Using r2SCAN in VASP, we search for the share of Si replaced by Ge at which the lattice parameter b of Si (C2/m) equals 3.943 Å within 0.009 Å. The settings you can choose from are 0, 37.5, 62.5, 75 and 100 %, and nothing in between can be run.

The first run, at 75 %, gives 3.969 Å. We are above the target. To find out which direction helps, we run at 62.5 % as well, which gives 3.945 Å. That is close enough to the target of 3.943 Å, and we stop after two runs.